Calculations with rigid-ion Morse in LAMMPS 22 Jul 2025 tell us at which share of Sn replaced by Zr the lattice parameter c of GeSn3O8 (P2/m) equals 9.452 Å within 0.008 Å. Only the settings 0, 33.3, 66.7 and 100 % are available for a run, and the search stays within them.

The search begins at 33.3 %, which gives 9.410 Å. The value is too low, but one run cannot tell us the direction. So we try 100 % and obtain 9.522 Å.

A linear estimate gives about 58 %. Since 66.7 % is the nearest available setting, we run it and get 9.457 Å. This lies within the tolerance, so the search stops after three runs.